# ZrNbTe2S2 (single layer): setting the work function by adjusting the biaxial strain in its plane

The aim was a work function of 4.946 eV for ZrNbTe2S2 (single layer), within 0.007 eV, by adjusting the biaxial strain in its plane. All runs were r2SCAN calculations in GPAW. The set-up only allows runs at -2.4, -1.2, 0, +1.2 and +2.4 %, so I can't check any intermediate values.

I started at 0 %, which gave 4.885 eV. That is below the target. To see which way the value moves, a second run was needed, and at +1.2 % it gave 4.915 eV. A straight line through the last two runs reaches the target at about +2.4 %. The nearest available setting is +2.4 %, which gave 4.942 eV. That falls within the tolerance, so no further runs were needed.

All the runs are set out below in chronological order.

| strain (%) | work function (eV) |
|---|---|
| 0 | 4.885 |
| 1.2 | 4.915 |
| 2.4 | 4.942 |